# Screening crystals that contain aluminium for a target mean nearest-neighbour distance

Calculations with HSE06 in the unnamed plane-wave code are carried out on 11 crystals that contain aluminium, one at a time, to find one with a mean nearest-neighbour distance of 2.49 Å, within 0.02 Å. The following table lists the candidates and their known mean atomic mass.

| candidate | mean atomic mass (u) |
|---|---|
| AlB2SbAsP (Cm) | 46 |
| Al2NiPt5 (I4/mmm) | 136 |
| AlGa2Co2 (P-3m1) | 57 |
| LuAl2BiO6 (P4/mmm) | 53 |
| AlIn5As3P3 (P3m1) | 77 |
| ZnAl2Te4 (P-42m) | 90 |
| ZnAlSbSe (R3m) | 73 |
| AlGaCd2As2S2 (Pm) | 67 |
| AlGa2Cu3S6 (C2/m) | 46 |
| AlInSe2 (P4/mmm) | 75 |
| AlRu3Mo2 (P4/mmm) | 87 |

In earlier results for crystals that contain aluminium, those with a higher mean atomic mass have mostly shown a larger mean nearest-neighbour distance. The search makes use of this relation when selecting candidates.

Starting with AlRu3Mo2, the result obtained is 2.61 Å. The value lies above the target. The search therefore moves to ZnAlSbSe, whose mean atomic mass of 73 u is lower, and obtains 2.52 Å. From the last two results, a linear estimate indicates a mean atomic mass of approximately 68 u. The next candidate is therefore AlGaCd2As2S2 (67 u), with the result 2.41 Å. The search ends without a match. Based on the results so far and the rule that guided the search, the wanted crystal should have a mean atomic mass between 67 u and 73 u, but none of the remaining candidates falls in that interval. After three runs, the closest result was that of ZnAlSbSe, at 2.52 Å.